Our goal here: a density of 5.75 g/cm³ for YSc4In2N7 (Cm), within 0.01 g/cm³, by choosing the right strain along [010] under uniaxial stress. All runs are done with MACE-MPA-0+D3(BJ) in MACE. Calculations are limited to this set: 0, +1.2, +2.4 and +3.6 %.

Our starting point is 0 %, with a result of 5.86 g/cm³. It helps to remember that stretching a crystal usually lowers its density. Our value is too high, so +1.2 % is the next setting on the right side, and it gives 5.83 g/cm³. Fitting a straight line to the last two points gives about +4.4 %. The closest setting we can use is +3.6 %, with a result of 5.75 g/cm³. This value is close enough to the target, and we stop after three runs.

To keep track of what was done, the runs are summarised here in the order they were made.

```
strain (%),density (g/cm³)
0,5.86
1.2,5.83
3.6,5.75
```